We want the thickness of a film with (100) faces at which the surface energy of ZrCo2Si2 (I4/mmm) comes to 2.650 J/m², give or take 0.010 J/m². Calculations with PBEsol in GPAW 26.7.0 should tell us. The choice is restricted to the settings we can actually run, which are 3.7, 5.6, 7.4 and 9.3 Å.

Our first run is at 5.6 Å. It comes out at 2.866 J/m².

That is too high, and one run does not show which way to move, so the second run goes at 3.7 Å. It gives 2.655 J/m².

Good enough: it is inside the tolerance band around 2.650 J/m², so no further runs are needed.